Screening crystals that contain niobium for a given formation energy

Which of these 13 crystals that contain niobium has a formation energy of -0.6662 eV/atom, within 0.1000 eV/atom? We calculate the formation energy with PBEsol in VASP 6.6.1, one candidate at a time.

For each candidate, the volume per atom is known from previous calculations. We list these values first.

| candidate | structure | volume per atom (Å³) |
|---|---|---|
| HfTiNbN3 | I4mm | 10.5 |
| NbVPC | P-6m2 | 12.1 |
| TaNbCN | P6_3mc | 11.0 |
| Ta3Nb3Ga2 | Pmm2 | 16.8 |
| TaNbSi | P3m1 | 17.2 |
| Ti5Nb | Pmm2 | 16.6 |
| TiTaNbN3 | P-62c | 10.9 |
| ZrHfNbMoO8 | P2 | 13.4 |
| BaNbNO2 | P4mm | 14.1 |
| HfNbV2O8 | Pmmm | 10.9 |
| TaNbCu6S8 | P-42m | 20.0 |
| ZrNbNO3 | P2_1 | 11.2 |
| ZrNb3Si4 | Pm | 15.6 |

We can use what is known about crystals that contain niobium. In earlier results, those with a larger volume per atom mostly had a higher formation energy, and we choose the next candidate accordingly.

We begin with HfTiNbN3, which gives -1.7137 eV/atom. To bring the result up, we pick a crystal with a larger volume per atom, namely ZrHfNbMoO8 at 13.4 Å³. The calculation gives -2.8416 eV/atom. This is a reminder that volume per atom is only a guide. The result for ZrHfNbMoO8 went the wrong way, and the search goes on. We fell short, so next comes TaNbCu6S8, whose volume per atom of 20.0 Å³ is larger. Its result is -0.6275 eV/atom. This crystal meets the target of -0.6662 eV/atom within the tolerance, so it is the one we were looking for. The search took three runs.